Among 12 crystals that contain scandium, one with a minimum direct gap of 1.19 eV, within 0.10 eV, is sought. The minimum direct gap is obtained with PBEsol in the unnamed plane-wave code, one candidate per run.

The following values of the formation energy come from earlier calculations on the candidates.

| candidate | formation energy (eV/atom) |
|---|---|
| YSc4InN6 (Pm) | -1.613 |
| ScB2N3 (Cmc2_1) | -1.105 |
| Sc2AlBiO6 (P-6m2) | -2.589 |
| ScGaO3 (R3c) | -2.737 |
| Sc2AlGaO6 (Cm) | -2.968 |
| Sc2InF9 (Cmmm) | -3.476 |
| Sc4Al2GaInN8 (P2/m) | -1.246 |
| Sc4TeSeC2 (R3m) | -0.547 |
| ScInC3N6 (R3c) | -0.374 |
| YSc3Al2N6 (C2/m) | -1.626 |
| YSc2Ga2N5 (I-4m2) | -1.150 |
| Sc3V3N8 (P-6) | -1.095 |

The candidates are crystals that contain scandium. For such crystals that contain scandium, earlier results link a higher formation energy with a smaller minimum direct gap in most cases. The choice relies on this link. Starting with Sc2InF9, the result is 5.86 eV. The value exceeds the target, so the search moves to a higher formation energy. Sc4TeSeC2, at -0.547 eV/atom, gives 0.38 eV. On a linear estimate, the target corresponds to a formation energy of about -0.980 eV/atom. Among the candidates not yet tried, Sc3V3N8 is closest with -1.095 eV/atom. Its result is 1.15 eV. The value falls inside the tolerance. This is the crystal the search was for.